Out of 16 crystals that contain phosphorus, we want the one with a Fermi velocity of 11.788 ×10⁵ m/s within 0.300 ×10⁵ m/s. The Fermi velocity comes from r2SCAN calculations in GPAW, done candidate by candidate. The table below lists the volume per atom of each candidate, taken from earlier calculations.

| candidate | structure | volume per atom (Å³) |
|---|---|---|
| In2SbP | P4/mmm | 24.6 |
| GaP | WC type | 17.6 |
| WP | zinc blende | 19.6 |
| Rh2P | antifluorite | 14.1 |
| HgRuP2 | R3m | 20.8 |
| Al2PN | P-3m1 | 11.7 |
| TaP | rock salt | 16.1 |
| NbP | WC type | 16.0 |
| InP | NiAs type | 21.0 |
| BP | rock salt | 10.1 |
| B2PN | P-3m1 | 7.8 |
| RhPbAsP | P3m1 | 24.2 |
| NaTaP2 | R-3m | 19.3 |
| BP | WC type | 10.4 |
| AlP | WC type | 16.7 |
| InBSbP | P3m1 | 20.6 |

A useful guide for crystals that contain phosphorus: in earlier results, a larger volume per atom mostly came with a lower Fermi velocity. We choose candidates with this in mind.

First up is Rh2P, with a result of 8.781 ×10⁵ m/s. To bring the value up we choose a smaller volume per atom: BP (rock salt) has 10.1 Å³ and gives 11.710 ×10⁵ m/s. This is close enough to the target of 11.788 ×10⁵ m/s, and the search ends with this crystal after two runs.